Calculations with PET-MAD-S 1.6 in UPET 0.3.1 determine which share of Mo replaced by W brings the density of TiMo3Ge8 (Pm) to 8.0 g/cm³, within 0.1 g/cm³. Runs are possible only at the following settings: 0, 33.3, 66.7 and 100 %.

At 100 %, the first calculation yields 10.3 g/cm³. The first run used the outermost setting and gave a value that is too high. Only settings on one side remain, so the next run uses 33.3 %. It gives 8.8 g/cm³. Continuing in the same direction, the next run is at 0 %. It gives 8.0 g/cm³. The value is within the tolerance. The search ends.